We have 10 phosphorus-doped crystals. We want one whose maximum gap near the Fermi level is 0.86 eV, give or take 0.07 eV. The maximum gap near the Fermi level comes from HSE06 calculations in VASP, one crystal after another.

Earlier calculations give the distance to the site's neighbours of each candidate:

| candidate | crystal structure | defect | mean distance to neighbours (Å) |
|---|---|---|---|
| PbTe | rock salt | P-doped, cell of 32 atoms | 3.120 |
| GeN2 | Pa-3 | P-doped, cell of 24 atoms | 1.985 |
| Li3NbO4 | I-43m | P-doped, cell of 32 atoms | 2.441 |
| CuScO2 | P6_3/mmc | P-doped, cell of 32 atoms | 1.978 |
| Zr3GeO8 | I-42m | P-doped, cell of 24 atoms | 2.531 |
| Mg8SiGe3 | Pm-3m | P-doped, cell of 24 atoms | 2.775 |
| In2O3 | R-3c | P-doped, cell of 30 atoms | 2.571 |
| Al2O3 | R-3c | P-doped, cell of 40 atoms | 2.084 |
| InAgSe2 | I-42d | P-doped, cell of 40 atoms | 2.475 |
| Mg3BN3 | P4/mmm | P-doped, cell of 56 atoms | 2.365 |

For phosphorus-doped crystals, a larger distance to the site's neighbours mostly means a smaller maximum gap near the Fermi level. We use this to choose the next candidate. The search begins with P-doped Mg8SiGe3, which gives 0.29 eV. Since the result is too low, we choose a crystal with a smaller distance to the site's neighbours. This is P-doped In2O3, at 2.571 Å. Its result is 0.82 eV. So the search ends with this crystal, close enough to 0.86 eV.